The aim is to find the pressure at which the band gap of ZnS (wurtzite) reaches 3.72 eV, within 0.02 eV. Calculations with G0W0@PBE in VASP are used to answer this. All structures had first been relaxed using PBEsol, and these calculations start from the relaxed geometries. Calculations are available only at the settings 0, 2.5, 5 and 10 GPa.

A first calculation at 10 GPa gives a value of 3.93 eV. First run: extreme setting, value too high. Only the settings on one side remain, so 5 GPa comes next. Result: 3.71 eV. That result is within the tolerance, and the search is complete after two runs.